Our task is to find the shear strain between [110] and [001] at which AlP (zinc blende) has a mean nearest-neighbour distance of 2.3883 Å, within 0.0020 Å. Calculations with GFN1-xTB, run in tblite, will answer it. Only the settings 0, +1.5, +3 and +4.5 % are open to calculation, and no values in between can be tried.

The search opens with a run at 0 %, which gives 2.4079 Å. An extreme setting was used first, and it produced a value above what we want. The search can only go one way from there. The next run, with +1.5 %, gives 2.3996 Å. The last two points, joined by a straight line, reach the target at about +3.5 %. At +3 %, the nearest setting, the result is 2.3917 Å. Since we are closer but not yet there, the next run goes further, to +4.5 %. It gives 2.3840 Å. Here the search cannot succeed. The target of 2.3883 Å falls between the results for the adjacent settings +3 % and +4.5 %, and neither is within the tolerance. The nearer result belongs to +3 % and is 2.3917 Å. A straight-line estimate puts the target at about +3.7 %.